For CaIrS2O (Cmcm), the pressure is sought at which the volume per atom comes to 15.11 Å³, with a tolerance of 0.08 Å³. The runs are PBE calculations performed in VASP. Runs can be performed at 0, 2.5, 5, 7.5 and 10 GPa and at no other settings.

The first run, at 0 GPa, gives 16.65 Å³.

The current value is too high. It is known that pressure lowers the volume per atom. The search therefore moves to 5 GPa, which yields 15.73 Å³.

The straight line through the two most recent results meets the target at roughly 8.4 GPa. At 7.5 GPa, the nearest setting that can be used, the calculation gives 15.37 Å³.

From a linear estimate based on the last two runs, the target lies at about 9.3 GPa. The next run is therefore made at 10 GPa, the nearest available setting, and gives 15.05 Å³.

Since this is within the tolerance, the search terminates here, having required four runs.